Sought is the crystal among 12 point defects in crystals that contain aluminium with a substitution energy of 1.656 eV, within 0.200 eV. The substitution energy is calculated one candidate at a time with r2SCAN in VASP.

From previous calculations, the distance to the site's neighbours is available for each candidate. These values are given below.

| candidate | crystal structure | defect | mean distance to neighbours (Å) |
|---|---|---|---|
| Al2SiO5 | Pnnm | Zn-doped, cell of 32 atoms | 2.0491 |
| AlN | rock salt | As-doped, cell of 54 atoms | 2.2291 |
| Al5Mo | P6_322 | Ga-doped, cell of 36 atoms | 2.7826 |
| AlIn2As3 | I-4m2 | Se-doped, cell of 30 atoms | 2.6706 |
| Al4GaSb2As3 | R3m | Sn-doped, cell of 30 atoms | 2.6085 |
| InAlN2 | P3m1 | Sn-doped, cell of 36 atoms | 2.0760 |
| Al2In3As5 | Cm | Te-doped, cell of 30 atoms | 2.8382 |
| ScAlO3 | R32 | Ge-doped, cell of 40 atoms | 2.0733 |
| Al2InN3 | P3m1 | Si-doped, cell of 36 atoms | 1.8055 |
| Al6Sb3As2P | P3m1 | Si-doped, cell of 48 atoms | 2.4205 |
| Al4CuPt3 | R3 | Au-doped, cell of 32 atoms | 2.6534 |
| NaAlSi | P4/nmm | Sn-doped, cell of 24 atoms | 2.6792 |

For point defects in crystals that contain aluminium, earlier calculations indicate that the substitution energy is mostly lower where the distance to the site's neighbours is larger. Candidates are selected with this in mind.

For Au-doped Al4CuPt3, the first candidate, the substitution energy comes out as -0.082 eV. Since the value is too low, Si-doped Al6Sb3As2P is calculated next for its smaller distance to the site's neighbours of 2.4205 Å. The result is 0.877 eV. A linear estimate from the last two results places the target near a distance to the site's neighbours of 2.2313 Å. The closest remaining candidate, As-doped AlN at 2.2291 Å, yields 9.092 eV. For the target of 1.656 eV, the search was concluded without a result. It is inferred from the computed values and the search rule that a distance to the site's neighbours between 2.2291 Å and 2.4205 Å would be needed. No untried candidate is found in that window. The closest computed value, 0.877 eV, belongs to Si-doped Al6Sb3As2P.